# AlGaInN3 (P3m1): adjusting biaxial strain in the (0001) plane to reach a given phonon-limited electron mobility at 300 K

For AlGaInN3 (P3m1) I look for the biaxial strain in the (0001) plane that brings the phonon-limited electron mobility at 300 K to 1030.98 cm²/(V s) within 10.00 cm²/(V s). The runs are PBEsol calculations done in Quantum ESPRESSO. For the mobility, the bands were fitted to HSE06 in VASP, and the electron–phonon couplings come from a GGA in Quantum ESPRESSO. I can only run calculations at the following settings: -2.4, -1.6, -0.8 and 0 %.

The run at -0.8 % comes first and gives 1105.00 cm²/(V s). The value is above the target. A single run does not tell me the direction, so I try 0 % next and get 1193.70 cm²/(V s). From the last two runs, a straight line points to about -1.47 %. At -1.6 %, the nearest available setting, the result is 1025.68 cm²/(V s). With this value inside the tolerance, the search is complete after three runs.

The table below gathers every run from this entry, in the order I carried them out.

| strain (%) | electron mobility at 300 K (cm²/(V s)) |
|---|---|
| -0.8 | 1105.00 |
| 0 | 1193.70 |
| -1.6 | 1025.68 |